# Which of the point defects in crystals that contain phosphorus has the wanted change in volume per atom

The question is which of 15 point defects in crystals that contain phosphorus reaches a change in volume per atom of -3.37 % within 0.10 %. Each candidate gets its own PBEsol calculation in CP2K.

Below is the distance to the site's neighbours of each candidate, taken from earlier calculations.

| candidate | crystal structure | defect | mean distance to neighbours (Å) |
|---|---|---|---|
| Nb3AsP2 | C2 | 25% Si | 2.585 |
| CdGeP2 | I-42d | Pb-doped, cell of 40 atoms | 2.810 |
| AlInAsP | Pmm2 | Ga-doped, cell of 24 atoms | 2.419 |
| Y2CdP2Br2 | R3m | 12.5% Se | 2.852 |
| TaP | I4_1md | Nb-doped, cell of 36 atoms | 2.525 |
| TaNbP2 | Imm2 | 11.1% Hf | 2.565 |
| Al2PN | R3m | 25% Si | 1.772 |
| Sn3P2N2 | P2_1/m | Se-doped, cell of 28 atoms | 2.846 |
| In2Pd3PCl | R3m | N-doped, cell of 28 atoms | 2.007 |
| TaNb3As2P2 | Pmm2 | 12.5% S | 2.544 |
| Ta2Nb4AsP5 | Imm2 | 25% Zr | 2.626 |
| CaCuP | P6_3/mmc | S-doped, cell of 24 atoms | 2.351 |
| GaIn4SbP4 | R3m | Se-doped, cell of 30 atoms | 2.700 |
| NaSrIn3P4 | P-43m | Hg-doped, cell of 36 atoms | 2.554 |
| As3P | R-3m | Si-doped, cell of 32 atoms | 2.479 |

For point defects in crystals that contain phosphorus, earlier results suggest that the change in volume per atom is mostly larger when the distance to the site's neighbours is larger. I pick the next candidate with this in mind.

For N-doped In2Pd3PCl, the first candidate, I get -1.45 %. The result is too high. Next is Al2PN with 25% Si, whose distance to the site's neighbours is smaller at 1.772 Å, and it gives -3.32 %. This is the crystal I was looking for.